## Locating a wanted work function among films that contain silicon

I ask which of 10 films that contain silicon has a work function of 5.070 eV, within 0.040 eV, and calculate the work function for one candidate at a time with r2SCAN in the unnamed plane-wave code. For each candidate, the table gives its mean nearest-neighbour distance from earlier calculations.

| candidate | crystal structure | film | mean nearest-neighbour distance (Å) |
|---|---|---|---|
| TiSi(110) | Pnma | 7.9 Å | 2.4403 |
| WMoSi2Ge2(010) | Amm2 | 9.2 Å | 2.5342 |
| NiSi2(311) | fluorite | 9.8 Å | 2.2859 |
| PtSi(110) | Pnma | 4.5 Å | 2.3435 |
| Ni9Si16Sn2(311) | – | 15 Å, Sn at the surface | 2.2919 |
| Al2Ni9Si16(311) | – | 15 Å, Al at the surface | 2.2839 |
| Ni9Si16Ge2(311) | – | 15 Å, Ge at the surface | 2.2895 |
| ThOsSi3(100) | I4mm | 10.5 Å | 2.5006 |
| BaPtSi3(100) | I4mm | 6.6 Å | 2.6232 |
| ThAu2Si2(100) | I4/mmm | 6.5 Å | 2.5969 |

Among films that contain silicon, a larger mean nearest-neighbour distance has mostly gone with a smaller work function in earlier results. I let this guide which candidate to try.

For ThAu2Si2(100), the first candidate, the result is 4.408 eV.

Since the result lies below the target, I choose a candidate with a smaller mean nearest-neighbour distance. It is TiSi(110) (2.4403 Å), and the result is 4.036 eV.

The result for TiSi(110) moved away from the target, against the rule of thumb, so mean nearest-neighbour distance is not all that counts. I continue the search. Since the result lies below the target, I choose a candidate with a smaller mean nearest-neighbour distance. It is NiSi2(311) (2.2859 Å), and the result is 5.056 eV.

With this result the crystal matches the target, and I stop.